## Finding the strain along [001] under uniaxial stress that gives YZn (CsCl type) a chosen uniaxial stress

We look for the strain along [001] under uniaxial stress that brings the uniaxial stress of YZn (CsCl type) to -0.90 GPa within 0.20 GPa, calculating with PBEsol in CP2K 2026.2. The possible settings for a run are limited to -3, -1.5, +1.5 and +3 %, so the answer has to be found among these values.

Run 1 is made at +3 %. It gives 1.57 GPa. The present result is too high, and more stretching needs more tensile stress. This points to -1.5 % as the next setting. There the value comes out at -0.83 GPa. That is within the tolerance, and no further run is needed.